The search covers 11 films with (100) faces that contain oxygen and seeks an electron affinity of 1.86 eV, within 0.09 eV, using r2SCAN+D3(BJ)-ATM in the unnamed plane-wave code for one candidate after another. Earlier calculations give the band gap of each candidate, as the following table lists.

<table>
<tr><th>candidate</th><th>crystal structure</th><th>film</th><th>band gap (eV)</th></tr>
<tr><td>Sr3Ca3Ti6S4O14(100)</td><td>–</td><td>8 Å, S at the surface</td><td>1.63</td></tr>
<tr><td>Sr2ZrTiO6(100)</td><td>I4/m</td><td>8.3 Å</td><td>3.38</td></tr>
<tr><td>BiVO4(100)</td><td>I4_1/amd</td><td>7.3 Å</td><td>3.42</td></tr>
<tr><td>HfO2(100)</td><td>P4_2/nmc</td><td>3.6 Å</td><td>4.46</td></tr>
<tr><td>BaZrO3(100)</td><td>I4/mcm</td><td>11.9 Å</td><td>4.04</td></tr>
<tr><td>ZnAlNO(100)</td><td>Pca2_1</td><td>5.5 Å</td><td>2.57</td></tr>
<tr><td>Sr2ZnCu2S2O2(100)</td><td>I4/mmm</td><td>6.0 Å</td><td>0.74</td></tr>
<tr><td>SrCaTi2O6(100)</td><td>–</td><td>8 Å, O at the surface</td><td>2.86</td></tr>
<tr><td>Al2O3(100)</td><td>C2/m</td><td>11.6 Å</td><td>5.32</td></tr>
<tr><td>SrTiO3(100)</td><td>I4/mcm</td><td>5.6 Å</td><td>3.55</td></tr>
<tr><td>ScHfTaO6(100)</td><td>P4_2nm</td><td>9.6 Å</td><td>4.17</td></tr>
</table>

The search relies on a trend from earlier results for films with (100) faces that contain oxygen: where the band gap is larger, the electron affinity is mostly smaller.

1. Starting with SrCaTi2O6(100), the search obtains 3.49 eV.
2. Too high. A candidate with a larger band gap follows, namely HfO2(100) at 4.46 eV, and yields 1.96 eV.
3. The result exceeds the target. The search moves to a larger band gap and takes Al2O3(100) (5.32 eV), which gives 1.91 eV.

This crystal meets the target of 1.86 eV, so no further candidate follows.